Among 9 crystals that contain oxygen, we seek one whose bulk modulus is 75.7 GPa, to within 3.0 GPa. Each candidate is calculated in turn with PW91, using GPAW. We begin from the values of volume per atom found in earlier calculations, which are given for each candidate in the table.

```
candidate         structure  volume per atom (Å³)
ZnO             zinc blende                 12.22
BaSnO3     cubic perovskite                 14.49
MgZnO2               P4/mmm                  9.84
CaSnO3     cubic perovskite                 13.28
HgO                wurtzite                 18.46
CdO             zinc blende                 16.75
HgO             zinc blende                 18.58
BaCaSn2O6             Fm-3m                 13.90
MgO               rock salt                  9.58
```

Earlier results for crystals that contain oxygen show that those with a larger volume per atom mostly have a lower bulk modulus. This guides the choice of the next candidate.

The search starts at ZnO, whose calculated bulk modulus is 132.4 GPa. Too high a value calls for a larger volume per atom. The next candidate is HgO (wurtzite), at 18.46 Å³, and it yields 74.7 GPa. The result matches the target of 75.7 GPa within the tolerance, so this is the crystal we were looking for.